At which biaxial strain in the (010) plane does the strain normal to the plane of Ti2TaMoSe8 (Pmm2) come to 1.50 %, within 0.10 %? This was determined from rev-vdW-DF2 calculations performed in VASP 6.6.1. Runs are available at -2.4, -1.2, +1.2 and +2.4 % and at no other settings.

The search started at +2.4 %, where the value obtained was −1.24 %.
The current result was too low, and given that a crystal that is stretched in a plane usually gets thinner across it, the appropriate next setting was −1.2 %. This run returned 0.70 %.
From a linear estimate through the last two runs, the target should be reached at roughly −2.7 %. At −2.4 %, the closest accessible setting, the value was 1.49 %.
With this value inside the tolerance, the search was concluded.